At which shear strain between [110] and [001] does the Fermi velocity of HfTi3 (P4/mmm) reach 2.662 ×10⁵ m/s, within 0.004 ×10⁵ m/s? We answer this with PBE calculations in the unnamed code. Only the settings 0, +2.25, +4.5 and +6.75 % are available for runs.

Starting at 0 % gives 2.748 ×10⁵ m/s. The first result, taken at an end of the range, was too high. This leaves only one direction open. Running with +4.5 % gives 2.697 ×10⁵ m/s. From the last two runs, a linear estimate gives roughly +7.6 %. The nearest setting is +6.75 %, with a result of 2.663 ×10⁵ m/s. The deviation from the target of 2.662 ×10⁵ m/s is within the tolerance, so no further runs are needed.